### Dependence of the strain normal to the plane of Zn3Te2S (C222) on the biaxial strain in the (001) plane

For Zn3Te2S (C222), the biaxial strain in the (001) plane is varied until the calculated strain normal to the plane equals -2.01 % within 0.30 %. All runs use Stillinger-Weber in LAMMPS 22 Jul 2025. Calculations are available only at the settings -2.4, -1.2, +1.2 and +2.4 %.

A first calculation at +2.4 % gives a value of -2.82 %.
The value so far is too low. Since a crystal that is stretched in a plane usually gets thinner across it, the next run used -1.2 %, which gave 1.47 %.
A linear estimate from the last two results places the target near +1.7 %. The closest setting that can be used is +1.2 %, and it yields -1.43 %.
The search ends without a suitable setting. The target of -2.01 % falls between the results for the neighbouring settings +1.2 % and +2.4 %, yet both lie outside the tolerance. The nearest result is that of +1.2 %, at -1.43 %, and linear interpolation places the target at about +1.7 %.